# Bulk modulus among crystals that contain oxygen

The task is to identify which of 15 crystals that contain oxygen has a bulk modulus within 5 GPa of 139 GPa, calculating the bulk modulus with SevenNet-0 in SevenNet 0.13.0 for one candidate at a time.

For each candidate, the formation energy is known from earlier calculations:

| candidate | formation energy (eV/atom) |
|---|---|
| Mg4CdO5 (Cm) | −2.3106 |
| Tl2AgAuO4 (P-6m2) | −0.5046 |
| TaSn2BiO6 (R-3) | −1.7412 |
| Ti2SnPbO6 (Fm-3m) | −2.2694 |
| YNbO4 (P2_1) | −3.0194 |
| Ge2N2O (Cmc2_1) | −0.5946 |
| Bi2SeO6 (Ccce) | −1.0558 |
| K2Al2TeSO2 (Pmm2) | −1.5201 |
| GaCuO2 (R3m) | −1.0884 |
| Zn3Ga2GeO8 (Cm) | −1.6082 |
| MgZr4ZnO10 (Amm2) | −3.0065 |
| ScInO3 (R32) | −2.5614 |
| ZrGeO4 (P2_12_12) | −2.4209 |
| Sr2ZrSnO6 (C2/m) | −2.7831 |
| LiAgO (I4/mmm) | −1.0355 |

Within crystals that contain oxygen, earlier results link a higher formation energy to a lower bulk modulus in most cases. Candidates are chosen with this in mind. The search begins with TaSn2BiO6, which gives 74 GPa. Below target, so the search moves to MgZr4ZnO10, with a lower formation energy (−3.0065 eV/atom), and obtains 141 GPa. With this result the crystal in question is found, after two runs.